Our aim was to locate the number of layers at which AlAgCl4 (C2/m) has a minimum direct gap of 3.098 eV, allowing a deviation of 0.010 eV, and we did this through a series of PBE+D3(BJ) calculations in GPAW. The calculations could only be carried out at 1, 2, 3 and 4 layers, so the answer has to be read from these settings.

At 3 layers, the first calculation returned 3.134 eV. The result lay too high. To learn which way to move, we ran a second calculation at 4 layers, giving 3.092 eV. That is close enough to the target of 3.098 eV, and no further runs were needed.